At what biaxial strain in the (0001) plane does the mean nearest-neighbour distance of GaAlAs2 (P3m1) reach 2.418 Å, within 0.002 Å? We answer this with PBE+D3(BJ) calculations in VASP 6.6.1. Pick from -2.4, -1.6, -0.8 and 0 %. Those are the only settings we can run.

First run: at 0 %, we get 2.454 Å. The last value was too high. Since stretching a crystal usually moves its atoms apart, the right move is toward -1.6 %. The result there is 2.430 Å. A straight line through the last two runs reaches the target at about -2.40 %. The nearest available setting is -2.4 %. It gives 2.418 Å. That falls within the tolerance. We are done after three runs.